Finding the share of Ba replaced by Sr that gives Ba3ZrTi2O9 (P-3m1) a chosen volume per atom

We want to know at which share of Ba replaced by Sr the volume per atom of Ba3ZrTi2O9 (P-3m1) reaches 12.53 Å³, within 0.03 Å³. We answer this with PBEsol calculations in VASP 6.6.1. Runs are available at 0, 33.3, 66.7 and 100 % and at no other settings.

The search opens with a run at 33.3 %, which gives 12.97 Å³.

The result is higher than wanted. Which way to move is not yet known from one run, so the next calculation is at 100 %. It gives 12.55 Å³.

With this result inside the tolerance, we stop after two runs.